### On the biaxial strain in the (0001) plane needed for a given minimum direct gap in Zn2GeSnO6 (R3)

The question here is the biaxial strain in the (0001) plane at which Zn2GeSnO6 (R3) attains a minimum direct gap of 1.15 eV, within 0.01 eV, and it is answered by calculations with PBE in the unnamed plane-wave code. Runs could be performed at -1.5, -0.75, 0, +0.75 and +1.5 % and at no other settings.

The first run, at -0.75 %, gives 1.24 eV. This is too high, and one run does not show which way to go, so a second run is made at 0 %. It gives 1.20 eV. A straight line through the last two runs reaches the target at about +0.94 %. The nearest available setting is +0.75 %, which gives 1.15 eV. That result is within the tolerance, and no further runs were needed.

In the table that follows, the runs discussed above are given in chronological order.

| strain (%) | minimum direct gap (eV) |
|---|---|
| -0.75 | 1.24 |
| 0 | 1.20 |
| 0.75 | 1.15 |